We look for the biaxial strain in the (001) plane that brings the mean nearest-neighbour distance of Y4Ti2MnCuO12 (P-1) to 2.0173 Å, within 0.0010 Å, calculating each setting with MACE-MPA-0 in MACE 0.3.16. The settings available for the runs are -4.5, -3, -1.5 and 0 %, and no others.

First setting: 0 %. Result: 2.0346 Å.

Our value is too high, and stretching a crystal usually moves its atoms apart. The search therefore moves to −3 %, where we get 2.0167 Å.

This is within the tolerance, so the search ends here.